Se2C (rutile): which pressure gives a minimum direct gap of 1.847 eV, to within 0.070 eV? Calculations with GLLB-SC in GPAW 26.7.0 should answer this. Structures were relaxed beforehand with r2SCAN+rVV10. Only 0, 1.5, 3, 4.5 and 6 GPa can be run, and nothing else is available.

Began at 0 GPa and got 3.329 eV. An end setting was used first and its value is too high. Only one side is left to search, and 3 GPa comes next, with 2.306 eV.

A straight line through the last two runs reaches the target at about 4.3 GPa. Nearest available setting is 4.5 GPa, which gives 2.056 eV. Drawing a straight line through the last two points puts the target near 5.8 GPa. The closest setting on offer is 6 GPa. Result: 1.863 eV. This is close enough to 1.847 eV, so the search ends here, after four runs.